A worked search: linear thermal expansion coefficient at 300 K across crystals of space group P4/mmm

Which of 15 crystals of space group P4/mmm has a linear thermal expansion coefficient at 300 K of 31.89 ×10⁻⁶/K, to within 0.70 ×10⁻⁶/K? We calculate the linear thermal expansion coefficient at 300 K for one candidate at a time, using LDA in VASP.

Earlier calculations provide the following values of the bulk modulus for the candidates.

| candidate | bulk modulus (GPa) |
|---|---|
| MnFe | 340.7 |
| Ba2SeS | 47.3 |
| IrRu | 390.5 |
| Mg4SiGe | 58.0 |
| Sc2AsP | 104.2 |
| SrCaTe2 | 41.4 |
| Ca2TeSe | 49.4 |
| TiAlN2 | 289.3 |
| AuPd | 211.7 |
| CaLa | 26.3 |
| K4SeS | 22.0 |
| K2HCl | 21.4 |
| ScAlN2 | 240.7 |
| HfTiH4 | 159.9 |
| NiIrSi4 | 187.6 |

A helpful pattern from earlier results on crystals of space group P4/mmm is that a higher bulk modulus usually comes with a smaller linear thermal expansion coefficient at 300 K. We follow it when choosing.

Our first calculation is for Mg4SiGe, and it gives 14.19 ×10⁻⁶/K.

The result is below the target, so the next candidate should have a lower bulk modulus. We choose K2HCl, with 21.4 GPa, and get 31.44 ×10⁻⁶/K.

That is close enough to the target of 31.89 ×10⁻⁶/K, so the search ends with this crystal.